For TaWSe4 (P-3m1), we seek the biaxial strain in the (0001) plane at which the volume per atom equals 21.56 Å³ within 0.03 Å³, using rev-vdW-DF2 calculations in VASP 6.6.1. For reference, the available settings are -0.5, 0, +0.5 and +1 %, and no others.

We begin at 0 %, which gives 21.34 Å³.

The value so far is too low. Since stretching a crystal usually gives it more volume, the next run moves to +1 %, which gives 21.72 Å³.

From the last two runs, a linear estimate gives roughly +0.58 %. The next run is at +0.5 %, the nearest available setting, with a result of 21.55 Å³.

The result meets the target within the tolerance, which ends the search after three runs.